We run SIESTA with vdW-DF-cx on SnSiO4 (P2) and change the biaxial strain in the (100) plane until the effective hole mass lands on 4.971 mₑ, within 0.100 mₑ. Before these calculations, we relax the crystal structures with a different method, PBEsol. The runs are limited to -1.2, 0, +1.2 and +2.4 %, and nothing in between.

Running first at +2.4 %, we get 3.972 mₑ. Starting at an end of the range, we get a value that is too low. That leaves one direction to search in. +1.2 % comes next and gives 4.308 mₑ. The linear estimate from the last two runs puts the target at about -1.2 %. So we go to -1.2 %, the nearest setting we have, which gives 5.284 mₑ. A straight line through our last two results says about -0.4 %. We pick 0 %, the setting nearest to it, and get 4.746 mₑ. Between -1.2 % and 0 % there is no other setting, and the target of 4.971 mₑ lies between their results. Neither is within the tolerance, so we report the closer one, 0 %, with 4.746 mₑ. Linear interpolation puts the target at about -0.5 %.